**Finding the biaxial strain in the (0001) plane that gives HfMo3N4 (P-3m1) the wanted mean nearest-neighbour distance**

We want the biaxial strain in the (0001) plane at which HfMo3N4 (P-3m1) has a mean nearest-neighbour distance of 2.1514 Å, to within 0.0020 Å. To find it we run r2SCAN in the unnamed plane-wave code at several settings. Calculations can be done at -4.5, -3, -1.5 and 0 %, and at no other setting.

At 0 % the result is 2.1926 Å.

The value so far is too high. Since stretching a crystal usually moves its atoms apart, the next setting to try is -1.5 %, which gives 2.1780 Å.

A linear estimate from the last two runs points to about -4.2 %. We run at the closest available setting, -4.5 %, and get 2.1523 Å.

The result lies within the tolerance, and we stop the search at this point.